# Memo: biaxial strain in the (001) plane needed to reach a target volume per atom for Sr3Ru2O7 (I4/mmm)

Target: a volume per atom of 13.39 Å³ for Sr3Ru2O7 (I4/mmm), within 0.02 Å³. The setting varied is biaxial strain in the (001) plane, and the volume per atom is calculated with MACE-MPA-0 using MACE. Only the following settings can be checked: -2.4, -1.6, -0.8 and 0 %.

A first calculation at 0 % returns 13.50 Å³.

The value so far is too high. Since stretching a crystal usually gives it more volume, the next run moves to -0.8 %, which gives 13.40 Å³.

Since this is within tolerance, the search ends after two runs.